Which of 9 crystals that contain indium has a band gap of 0.556 eV, to within 0.040 eV? Each candidate is calculated in turn with GLLB-SC in GPAW. These calculations start from structures that had already been relaxed with PBE+D3(BJ).

The table below gives the known mean atomic mass of every candidate.

```
candidate   structure  mean atomic mass (u)
InS          P6_3/mmc                  73.4
Ga3InS4          P3m1                  56.5
InSe         P6_3/mmc                  96.9
GaIn3Se3S        P3m1                  85.4
GaIn3TeSe3       P3m1                  97.3
GaInSeS          P3m1                  73.9
In2SeS            R3m                  85.2
InCuP2Se6       P-31c                  71.4
InTe         P6_3/mmc                 121.2
```

Candidates are picked using a trend seen in earlier results for crystals that contain indium, where a higher mean atomic mass mostly goes with a smaller band gap.

First, InSe is calculated: 0.970 eV. Too high, so InTe is chosen next for its higher mean atomic mass of 121.2 u. Its result is 0.544 eV. With this result the crystal sought has been found, and the search ends.